Dependence of the minimum direct gap of Cd3Br4F2 (I4/mmm) on biaxial strain in the (001) plane

The search determines the biaxial strain in the (001) plane at which the minimum direct gap of Cd3Br4F2 (I4/mmm) reaches 2.89 eV to within 0.01 eV, using HSE06@PBE calculations in GPAW 26.7.0. All structures are those obtained by prior relaxation with PBEsol. Results are available solely for 0, +0.8, +1.6 and +2.4 %.

A first calculation at 0 % yields 2.99 eV. Since the result at the extreme setting was already too high, the search continues on the one remaining side with +0.8 %, which gives 2.94 eV. By a straight line through the two latest runs, the target lies at about +1.60 %, so +1.6 % is next, giving 2.89 eV. The result matches the target of 2.89 eV within the tolerance, so the search ends after three runs.